Among 14 point defects in crystals that contain selenium, one is sought whose maximum gap near the Fermi level is 0.633 eV, within 0.050 eV. Each candidate is calculated in turn, using LDA in GPAW.

The table below lists the distance to the site's neighbours of each candidate. These values come from earlier calculations.

| candidate | crystal structure | defect | mean distance to neighbours (Å) |
|---|---|---|---|
| Zn4SeS3 | P3m1 | P-doped, cell of 32 atoms | 2.269 |
| HfSeS | – | I-doped, sheet, cell of 27 atoms | 2.953 |
| ZrHfSeS3 | – | 16.7% P, sheet | 2.539 |
| Zn8SeS7 | P3m1 | P-doped, cell of 48 atoms | 2.262 |
| GeSe | – | C-doped, sheet, cell of 32 atoms | 1.987 |
| WMoSe2S2 | – | 25% Cl, sheet | 2.475 |
| Ga2TeSe | P6_3mc | S-doped, cell of 32 atoms | 2.398 |
| Mg3HgSe2S2 | P3m1 | 25% As | 2.593 |
| Zn2SeS | P3m1 | 12.5% P | 2.270 |
| PbSe | rock salt | 25% I | 3.151 |
| Ga4Se3S | P3m1 | 6.25% Si | 2.371 |
| Bi2SeO2 | I4/mmm | 20% Te | 3.520 |
| CdSe | zinc blende | Te-doped, cell of 32 atoms | 2.733 |
| Zn4CdSe2S3 | R3m | As-doped, cell of 30 atoms | 2.354 |

For point defects in crystals that contain selenium, a larger distance to the site's neighbours mostly goes with a smaller maximum gap near the Fermi level. The search uses this as a guide. The search starts with P-doped Zn8SeS7. It gives 1.611 eV. The result is too high. The next candidate is I-doped HfSeS, with a larger distance to the site's neighbours of 2.953 Å. It gives 0.621 eV. So this crystal meets the target of 0.633 eV. The search stops.